# Finding the biaxial strain in the (111) plane that gives CdSe (zinc blende) a chosen strain normal to the plane

Which biaxial strain in the (111) plane gives CdSe (zinc blende) a strain normal to the plane of -1.11 %? The tolerance is 0.10 %. Runs with PBE+D3(BJ) in Quantum ESPRESSO 7.5 settle this. The permitted settings are -1.5, -0.75, +0.75 and +1.5 %. Runs at other settings are not possible.

The search starts at -0.75 %. The value there is 0.69 %. It is known that a crystal that is stretched in a plane usually gets thinner across it. The value reached so far is too high. The next run therefore uses +0.75 %. Its result is -0.72 %. The last two runs define a straight line. It meets the target at about +1.16 %. At +1.5 %, the nearest setting, the value is -1.42 %. Between +0.75 % and +1.5 % there is no further setting. Their results enclose the target of -1.11 %. Each misses the tolerance. The best available result is -1.42 %, from +1.5 %. Interpolating linearly gives about +1.17 % for the target.

The table below lists all runs in the order in which they were made.

```
strain (%)  normal strain (%)
-0.75                    0.69
0.75                    -0.72
1.5                     -1.42
```